The aim was to find which of 12 crystals that contain titanium had a density of 5.866 g/cm³, within 0.200 g/cm³. The density was calculated for one candidate at a time with r2SCAN in VASP 6.6.1. Known values of mean atomic mass for the candidates are listed below.

\begin{tabular}{lrr}
\hline
candidate & structure & mean atomic mass (u) \\
\hline
ZrTi6TaSi8 & Pmm2 & 49.00 \\
TiNbAl10 & R-3 & 34.22 \\
Ti3N2O3 & Cm & 27.45 \\
TiSnO3 & Imma & 42.91 \\
ZrHfTiN3 & C2/m & 59.93 \\
TiTaN2 & P4/mmm & 64.21 \\
ZrTiSi & R3m & 55.73 \\
Ba2ZrTiO6 & P4/mmm & 50.97 \\
ZrHf2TiO8 & P2/m & 52.01 \\
TiMo & Cmmm & 71.91 \\
TiAlAg & P6\_3/mmc & 60.91 \\
TiSi2 & Cmcm & 34.68 \\
\hline
\end{tabular}

Candidates were chosen using a trend seen in earlier results for crystals that contain titanium, where a higher mean atomic mass mostly came with a higher density. The search started from Ti3N2O3, which gave 3.986 g/cm³. The result was below the target, and the next candidate was chosen with a higher mean atomic mass. This was TiSnO3 (42.91 u), which gave 5.905 g/cm³. This crystal met the target of 5.866 g/cm³ and was therefore the one sought.